**Finding the shear strain between [100] and [010] that gives BaSrPb2O6 (Imm2) a desired effective hole mass**

For BaSrPb2O6 (Imm2), we searched for the shear strain between [100] and [010] that brings the effective hole mass to 2.149 mₑ, allowing a deviation of 0.005 mₑ, using WC as implemented in SIESTA. Runs are available at 0, +1.5, +3 and +4.5 % and at no other settings.

The first run, at 0 %, gives 2.159 mₑ. Because the first run was already at a limit of the range and came out too high, the remaining choices all fall on one side. +1.5 % was next in line and produced 2.147 mₑ.

The result falls within the tolerance, so this setting is the one we keep. If we interpolate between the calculated points, a value of exactly 2.149 mₑ corresponds to about +1.25 %.